Target: a band gap of 5.40 eV for MgCl2 (CdI2 type), within 0.03 eV. The setting varied is number of layers, and the band gap is calculated with LDA using GPAW. Prior to the calculations, each structure was relaxed with rev-vdW-DF2. Only the following settings can be checked: 1, 2, 3 and 4 layers.

At 1 layer, the starting point, the result is 5.81 eV. Run one was made at the end of the range and returned too high a value. That leaves settings on one side only. 3 layers comes next and gives 5.38 eV. This lies within tolerance of the target of 5.40 eV, and the search ends after two runs.